The 9 crystals that contain aluminium are searched for a band gap of 0.73 eV, within 0.05 eV, by calculating one candidate at a time with PBE+D3(BJ) in GPAW 26.7.0. Before these calculations, each structure was relaxed with PBE. Already known for all candidates is the mean atomic mass:

| candidate | structure | mean atomic mass (u) |
|---|---|---|
| Al3GaO6 | R-3 | 25 |
| AlGa5As6 | P31m | 69 |
| AlInAs2 | P-4m2 | 73 |
| AlGa5In2N8 | P3m1 | 45 |
| AlGa2AsPN | C222_1 | 48 |
| Al2GaBP4 | Pm | 32 |
| Al2GaP3 | Cmc2_1 | 36 |
| AlGaIn2As2N2 | Pmm2 | 63 |
| GaAlP2 | P3m1 | 40 |

For crystals that contain aluminium, earlier results link a higher mean atomic mass mostly to a smaller band gap. The search uses this to choose candidates. The search starts with Al2GaBP4, whose band gap comes out as 0.94 eV. The result is too high, so Al2GaP3 follows, with a higher mean atomic mass of 36 u. It yields 1.76 eV. Contrary to the rule of thumb, the value for Al2GaP3 departs from the target. Other factors than mean atomic mass matter, and the search goes on. To bring the value down, AlGa2AsPN with a higher mean atomic mass (48 u) is calculated next: 0.72 eV. The result is within the tolerance, and this crystal is the one sought.